# Screening crystals of space group I-4m2 by longitudinal speed of sound

Using SevenNet 0.13.0 with SevenNet-l3i5, the longitudinal speed of sound is calculated for one candidate at a time, to find which of 10 crystals of space group I-4m2 has a value of 3.1 km/s, within 0.2 km/s.

The following table gives the mean atomic mass of all candidates, which is known beforehand.

```
candidate  mean atomic mass (u)
Zr2HfNbN4                  63.7
ZrHf2TaN4                  85.6
TiSi2SnO8                  29.2
LaTaGe2O8                  49.4
ZnCd2Te3                  112.2
HfGeO4                     52.5
ZnCd2Se3                   87.9
ZrNbSi2O8                  30.7
ZnCd2S3                    64.4
Si9C                       26.5
```

For crystals of space group I-4m2, previous calculations suggest that a higher mean atomic mass usually goes together with a smaller value of the longitudinal speed of sound. The search made use of this trend. Starting with LaTaGe2O8, the longitudinal speed of sound comes out as 6.2 km/s. The value is too high. The next choice is therefore ZnCd2Se3, which has a higher mean atomic mass of 87.9 u, and its result is 3.6 km/s. The result lies above the target, so ZnCd2Te3 is tried next, as its mean atomic mass is higher (112.2 u). It gives 3.2 km/s. With this value inside the tolerance, this crystal is the one that was looked for.